## Setting the volume per atom of TaNbO5 (P2/m) through the biaxial strain in the (010) plane

Calculations with PBEsol, carried out in VASP, are used to find the biaxial strain in the (010) plane at which TaNbO5 (P2/m) has a volume per atom of 12.276 Å³, to within 0.020 Å³. At settings other than -1.5, -1, -0.5 and 0 %, no runs could be done.

The search begins at -0.5 %, where the result is 12.167 Å³. It is known that stretching a crystal usually gives it more volume. With the current value too low, the search therefore moves to 0 %, where the result is 12.268 Å³. The result therefore agrees with the target of 12.276 Å³ within the tolerance, and no further run is needed.